Which of 11 crystals of space group P3m1 that contain phosphorus has a minimum direct gap of 0.34 eV, within 0.04 eV? The minimum direct gap is calculated with revTPSS in VASP 6.6.1, one candidate at a time. All calculations used structures relaxed earlier with PBEsol. The candidates and their known mean atomic mass are as follows.

| candidate | mean atomic mass (u) |
|---|---|
| AlGaIn4P6 | 61.82 |
| Cd2PI | 95.67 |
| Al2InAsP2 | 50.94 |
| Al3SbAsP | 51.43 |
| Al2GaP3 | 36.10 |
| AlB2PN2 | 17.93 |
| Ga2BP3 | 40.53 |
| In2AsP | 83.88 |
| In3AsP2 | 80.22 |
| NaPTeSe | 65.13 |
| AlIn2AsP2 | 65.58 |

Within crystals of space group P3m1 that contain phosphorus, earlier results show mean atomic mass and minimum direct gap mostly moving in opposite directions, a higher mean atomic mass with a smaller minimum direct gap. This guides the search. The search starts with AlIn2AsP2, which gives 0.83 eV. Too high. Next is a crystal with a higher mean atomic mass: In2AsP, at 83.88 u. It gives 0.32 eV. The result is within the tolerance. This crystal is the one sought, found after two runs.